I look among 12 crystals that contain selenium for one with a transverse speed of sound of 3.5 km/s, to within 0.1 km/s. Each candidate is calculated in turn with PET-OMat-S+D3(BJ) in UPET.

I collect the mean nearest-neighbour distance of each candidate from earlier calculations in the table below.

| candidate | structure | mean nearest-neighbour distance (Å) |
|---|---|---|
| In4Cu4TeSe3S4 | P1 | 2.38 |
| Zn2TeSe | Pm | 2.50 |
| Cd6SeS5 | P-62m | 2.71 |
| InBi2SbTe3Se3 | Cm | 2.87 |
| Hg5TeSe4 | I-4m2 | 2.70 |
| ZnHg3Se4 | Cm | 2.56 |
| Cd6Te2SeS3 | P31m | 2.60 |
| LaAgSe2 | P2_12_12_1 | 2.75 |
| Ga4SeC2S | I-4 | 2.10 |
| Mg8Te7Se | Pmm2 | 2.72 |
| CsRbMgSe2 | P-4m2 | 3.01 |
| Zn4Te2SeS | Pm | 2.44 |

Earlier results for crystals that contain selenium show that those with a larger mean nearest-neighbour distance mostly have a lower transverse speed of sound. I use this to choose the next candidate. The first crystal I calculate is InBi2SbTe3Se3, with a transverse speed of sound of 1.5 km/s. That is below the target. I move to a smaller mean nearest-neighbour distance and take In4Cu4TeSe3S4 (2.38 Å), which gives 2.0 km/s. Below target, so I go to Ga4SeC2S, with a smaller mean nearest-neighbour distance of 2.10 Å, and get 3.5 km/s. That is the one. I stop here.